Finding the biaxial strain in the (001) plane at which VC (rock salt) reaches a wanted Fermi velocity

We look for the biaxial strain in the (001) plane at which VC (rock salt) has a Fermi velocity of 4.819 ×10⁵ m/s (to within 0.020 ×10⁵ m/s), using SCAN in VASP. Runs can be performed at -2, -1, 0, +1 and +2 %, but not at any intermediate setting.

At 0 %, the first result is 4.906 ×10⁵ m/s.

The value is above the target. A second run at +1 % is needed to find the direction, and gives 4.818 ×10⁵ m/s.

This matches the target of 4.819 ×10⁵ m/s within the tolerance, so the search ends.